Exercise: matching an electronic permittivity within a set of crystals of three elements

We are given 9 crystals of three elements and need one with an electronic permittivity of 7.421, to within 0.200. Candidates are calculated one by one using PBE in VASP. Earlier calculations give the following values of minimum direct gap for the candidates.

| candidate | minimum direct gap (eV) |
|---|---|
| Ca3CdF8 (Pm-3m) | 5.09 |
| Mg4Se3S (Pm-3m) | 1.88 |
| RbAuSe (Cmcm) | 1.89 |
| NaYbTe2 (R-3m) | 2.35 |
| Si5GeN8 (R-3m) | 2.39 |
| PbIBr (P4/nmm) | 1.86 |
| YHF2 (P4/mmm) | 4.13 |
| GeCO4 (F-43m) | 3.16 |
| YAlP2 (P3m1) | 1.65 |

Since earlier results for crystals of three elements show that a larger minimum direct gap mostly comes with a lower electronic permittivity, the minimum direct gap serves as a guide. Starting with Ca3CdF8, the calculation gives an electronic permittivity of 2.374. As the value falls short of the target, the next candidate should have a smaller minimum direct gap. This is NaYbTe2, at 2.35 eV, which gives 7.335. So NaYbTe2 is the answer, with 7.335, found after two runs.